**The pressure at which Hf2Nb3N5 (R-3m) reaches the wanted mean nearest-neighbour distance**

The question was at which pressure the mean nearest-neighbour distance of Hf2Nb3N5 (R-3m) reaches 2.209 Å, to within 0.002 Å. I've tried to answer it with r2SCAN calculations in the unnamed code. Bear in mind that the only settings available for runs are 0, 5, 10 and 20 GPa.

A first calculation at 10 GPa came out at 2.198 Å. Because pressure usually brings the atoms closer together, a value that is too low tells you which side of the range to search. I therefore went to 5 GPa and got 2.208 Å. That falls within the tolerance, so no further runs were needed.